The question is which of 11 crystals of three elements has an elastic constant C44 of 14.05 GPa, within 2.00 GPa. The elastic constant C44 is calculated with SevenNet-0 in SevenNet 0.13.0, one candidate at a time. The following table gives the volume per atom of the candidates. These values come from earlier calculations.

```
candidate              volume per atom (Å³)
SrCaBi (I4/mmm)                       37.06
MgIn2O4 (spinel)                      13.30
Na4RuO4 (I4/m)                        14.07
In3TlN4 (P3m1)                        16.61
Co3Ag5Ru2 (P-6m2)                     15.18
TaW3C2 (P6_3/mmc)                     12.84
Mn2FePt (P4/mmm)                      13.05
HfZn3Al3 (R-3m)                       18.33
Al2GeSe (I-42d)                       23.80
MgGeO3 (R-3)                          10.10
TiRhAs (half-Heusler)                 17.28
```

Earlier results for crystals of three elements show a trend. Those with a larger volume per atom mostly have a lower elastic constant C44. This guides the choice of candidates. Run 1: TaW3C2. Result: 32.91 GPa. Too high. The next pick is HfZn3Al3, whose volume per atom is larger, at 18.33 Å³. It gives 24.98 GPa. By a straight line through the last two points, the target needs a volume per atom of about 25.90 Å³. Of the remaining crystals, Al2GeSe is closest with 23.80 Å³. It yields 20.33 GPa. The value lies above the target. So the next candidate should have a larger volume per atom. SrCaBi is chosen, at 37.06 Å³. Its result is 7.44 GPa. Outcome: no crystal found. Range expected for the volume per atom: 23.80 Å³ to 37.06 Å³. This range follows from the results so far and the search rule. No untried candidate lies within it. Closest result: 20.33 GPa, obtained for Al2GeSe. Runs made in total: four runs.